The task is to find the number of layers that brings the minimum direct gap of MgBr2 (CdI2 type) to 4.861 eV, within 0.010 eV, using PBE in Quantum ESPRESSO 7.5. These calculations start from structures relaxed earlier with another method, namely PBE+D3(BJ). Here the choice is fixed in advance: a run is possible at 1, 2, 3 and 4 layers and at no other setting.

Our first run is at 4 layers, and it returns 4.584 eV. Look at where we started: an end of the range, and the value was already too low. Only one direction is left, so we go to 3 layers, which gives 4.633 eV. Right direction, but not far enough yet. Next is 1 layer, further along, with 4.855 eV. That is within the tolerance, so we stop.